We now ask at which biaxial strain in the (110) plane the strain normal to the plane of Pb2SeS (P4/mmm) reaches 0.396 %, to within 0.040 %, and we answer this with calculations using LDA in VASP. In answering this, we are restricted to the settings at which a run can be made, namely -2.4, -1.2, +1.2 and +2.4 %.

At +2.4 %, the first calculation gives a value of -0.413 %. We know that a crystal that is stretched in a plane usually gets thinner across it. With the current value too low, this points us toward +1.2 %, and the run there gives -0.207 %.

A straight line through the last two runs reaches the target at about -2.3 %. The nearest available setting is -2.4 %, which gives 0.417 %. Since this is within the tolerance of the target, the search ends at this point.